# Screening crystals of space group R-3 by minimum direct gap

Among 8 crystals of space group R-3, the aim is to find one with a minimum direct gap of 1.273 eV, within 0.200 eV, by calculating the minimum direct gap with rSCAN in VASP 6.6.1 for one candidate after another. Prior to the calculations, PBEsol was used to relax the crystal structures. Listed below is the mean atomic mass of every candidate, which is known in advance.

| candidate | mean atomic mass (u) |
|---|---|
| Li2TaNbO6 | 38.37 |
| TiRuBi2O6 | 66.29 |
| SnPb6S7 | 113.31 |
| C | 12.01 |
| SnPb6Se7 | 136.76 |
| SnPb6Te7 | 161.08 |
| BaBiO3 | 78.86 |
| Al2O3 | 20.39 |

The choice is guided by earlier results for crystals of space group R-3: in these, a higher mean atomic mass mostly comes with a smaller minimum direct gap.

1. Calculated first, SnPb6Se7 gives 0.316 eV.
2. With the result below the target, SnPb6S7 is chosen for its lower mean atomic mass of 113.31 u. It gives 0.323 eV.
3. Too low a result calls for a lower mean atomic mass, and BaBiO3, with 78.86 u, gives 1.135 eV.

The crystal thus meets the target within the tolerance, and the search ended.